The question is at which biaxial strain in the (001) plane the strain normal to the plane of Ga2InSbN2 (Imm2) reaches -2.059 %, within 0.200 %. I answer it with MACE-MPA-0 calculations in MACE. Keep in mind that the setup allows -2, -1, +1 and +2 % and nothing else.

The first result, at +1 %, is -0.977 %. The value so far is too high. Since a crystal that is stretched in a plane usually gets thinner across it, I move to +2 %, which gives -1.934 %. That is within the tolerance, and the search stops here.